# The strain along [1-100] under uniaxial stress at which Ga4AsN3 (P3m1) attains a specified transverse strain

The transverse strain of Ga4AsN3 (P3m1) is to be brought to 0.81 %, within 0.09 %, by adjusting the strain along [1-100] under uniaxial stress. All runs use PET-MAD-S 1.6 in UPET. Calculations are available only at the following settings: -3, -1.5, +1.5 and +3 %.

Starting at +1.5 %, the value obtained is −0.48 %. At this stage the result is too low. It is known that a crystal that is stretched in one direction usually shrinks across it. The search therefore moves to −3 %, where the value is 0.84 %. This meets the target within the tolerance. The search concludes after two runs.